# Li5Cl2F3 (R-3m): finding the pressure that gives a chosen volume per atom

I looked for the pressure at which Li5Cl2F3 (R-3m) has a volume per atom of 10.95 Å³, allowing 0.05 Å³ either way, and used r2SCAN in VASP for every run. Runs can be done at 0, 1.5, 3 and 6 GPa and at no other setting.

At 0 GPa, the first run gave 11.25 Å³. At this point the result was too high. It is known that pressure lowers the volume per atom, and that told me which side to search on. The next setting was 3 GPa, with a result of 10.71 Å³.

The last two runs put the target at about 1.7 GPa on a straight line. At 1.5 GPa, the nearest available setting, I got 10.97 Å³. Since this lies within the tolerance, no further runs were needed. The search took three runs in total.

I collect all the runs from this section in the following table, in the order in which they were made.

| pressure (GPa) | volume per atom (Å³) |
|---|---|
| 0 | 11.25 |
| 3 | 10.71 |
| 1.5 | 10.97 |